This section searches 11 crystals that contain indium for a shear modulus of 8.34 GPa, within 1.00 GPa. Each candidate is calculated in turn with PET-MAD-S 1.6 in UPET.

The following table gives the mean nearest-neighbour distance of each candidate. The values come from earlier calculations.

| candidate | mean nearest-neighbour distance (Å) |
|---|---|
| AlInS3 (R3c) | 2.427 |
| AlInBAs3 (Cm) | 2.251 |
| InI (CsCl type) | 3.660 |
| GaIn6As7 (R3m) | 2.599 |
| Ga3InAs4 (P-43m) | 2.491 |
| Ga2InAs3 (P3m1) | 2.482 |
| Y3InN4 (Pm-3m) | 2.424 |
| Al2GaInSb4 (R3m) | 2.683 |
| In7Sb2As4P (R3m) | 2.647 |
| In4Ag3AuI4N4 (C2) | 2.312 |
| Ga3In2Sb5 (R3m) | 2.700 |

For crystals that contain indium, earlier results link mean nearest-neighbour distance and shear modulus. A higher value of one mostly comes with a lower value of the other. The choice of candidates follows this. A first calculation for Y3InN4 yields a shear modulus of 114.52 GPa. The result is too high. So the search turns to a larger mean nearest-neighbour distance. The choice is InI, at 3.660 Å. Its result is 8.05 GPa. The target of 8.34 GPa is reached within the tolerance. This crystal is the answer, found after two runs.